There are 12 crystals of space group P2/m to choose from. The aim is a band gap of 2.249 eV, within 0.200 eV. Candidates are calculated one after the other with HSE06@PBE in GPAW 26.7.0. Before these calculations, all structures were relaxed with PBE. The table gives the mean atomic mass of each candidate. These values are known in advance.

| candidate | mean atomic mass (u) |
|---|---|
| ZnHgPb6Se8 | 133.81 |
| HfSi2GeO8 | 36.27 |
| HfCd4SnO8 | 62.49 |
| SiSn3O8 | 42.68 |
| Li5PCl2 | 17.07 |
| HfSn3O8 | 55.22 |
| ZnHgPb6Te8 | 158.12 |
| MgSnPb4Se6 | 120.47 |
| SrLi8CdB4O12 | 18.88 |
| Mg7ZnO8 | 22.72 |
| Mg2ZnGeO4 | 31.33 |
| ZnHgPb6S8 | 110.35 |

For crystals of space group P2/m, earlier results indicate that the mean atomic mass and the band gap tend to move in opposite directions. This informs which candidate to try.

A first calculation, for HfSn3O8, gives a band gap of 3.034 eV. Too high. We move to a higher mean atomic mass and select HfCd4SnO8, with 62.49 u. There the value is 2.215 eV. For HfCd4SnO8, the result of 2.215 eV is acceptable. The search is complete.